The question is at which biaxial strain in the (10-10) plane the in-plane stress of CdHgTeS (R3m) reaches -1.02 GPa, within 0.10 GPa. Calculations with PET-OMAD-S in UPET 0.3.1 are used to answer it. No settings other than -1.5, -0.75, +0.75 and +1.5 % can be run.

The first setting tried is -0.75 %. It gives -0.53 GPa.

The value so far is too high. It is known that more stretching needs more tensile stress. The next run therefore uses -1.5 %, which gives -1.01 GPa.

The target of -1.02 GPa is thus met within the tolerance. The search ends after two runs.